Here is a search problem. Which of these 10 crystals that contain silicon has a band gap of 4.5 eV to within 0.2 eV? We answer it with the unnamed plane-wave code at the r2SCAN level, one candidate after another. A relaxation with PBE provided the crystal structures for these calculations.

The table below gives the mean atomic mass of each candidate, which is known beforehand.

```
candidate    structure  mean atomic mass (u)
Ni4SiGe3            R3                    60
TiNbSi4           Amm2                    42
ZnAl6SiN8           Pm                    23
Si3GeO8           Pmm2                    24
TiTaRu2Si4        P2/m                    68
Si6SnC7            R3m                    27
SiGeSn4C4          I-4                    62
Cs3La3Si2I4         Cc                   115
Na2SiO3         Cmc2_1                    20
TiTaNbSi6           P2                    54
```

Among crystals that contain silicon, a higher mean atomic mass has mostly gone with a smaller band gap in earlier results, which tells us where to look.

First up is SiGeSn4C4, with a result of 1.0 eV. This is too low, so a crystal with a lower mean atomic mass is chosen next: ZnAl6SiN8, with a mean atomic mass of 23 u. It gives 3.9 eV. Since the result is too low, Na2SiO3 comes next. Its mean atomic mass of 20 u is lower. The calculation gives 4.4 eV. This crystal meets the target, and we have found it after three runs.